The task is to find, among 11 manganese-doped crystals that contain nitrogen, one with a change in volume per atom of 1.029 % ± 0.050 %. The candidates are calculated one after another with r2SCAN in the unnamed plane-wave code. The table below gives the distance to the site's neighbours of every candidate, taken from earlier calculations.

```
candidate  crystal structure                                                             defect  mean distance to neighbours (Å)
Ge3N4                 P6_3/m                                         Mn-doped, cell of 42 atoms                            1.850
MgSiN2                Pna2_1                                         Mn-doped, cell of 32 atoms                            2.115
YGa2N3                  P3m1                                         Mn-doped, cell of 24 atoms                            2.019
NbMoN2                 P-6m2                                         Mn-doped, cell of 36 atoms                            2.244
Sc3InN4                 Pmm2  Mn-doped, +2% biaxial strain in the (001) plane, cell of 32 atoms                            2.130
Hf3N4                  I-43d                                         Mn-doped, cell of 28 atoms                            2.331
HfN                rock salt                                         Mn-doped, cell of 32 atoms                            2.273
Si3N4                 P6_3/m                                         Mn-doped, cell of 42 atoms                            1.835
Mg2PN3                Cmc2_1                                         Mn-doped, cell of 48 atoms                            2.124
Si2N2O                Cmc2_1                                         Mn-doped, cell of 40 atoms                            1.824
WN                   WC type                                         Mn-doped, cell of 36 atoms                            2.235
```

For manganese-doped crystals that contain nitrogen, earlier results suggest that a larger distance to the site's neighbours usually comes with a smaller change in volume per atom, so the choice follows that trend.

1. First, Mn-doped YGa2N3 is calculated, with a change in volume per atom of 0.290 %.
2. A candidate with a smaller distance to the site's neighbours should bring the value up. The next one is Mn-doped Si3N4, whose distance to the site's neighbours is 1.835 Å, and it gives 1.045 %.

Since this value is within the tolerance of the target, the crystal is the one sought, found after two runs.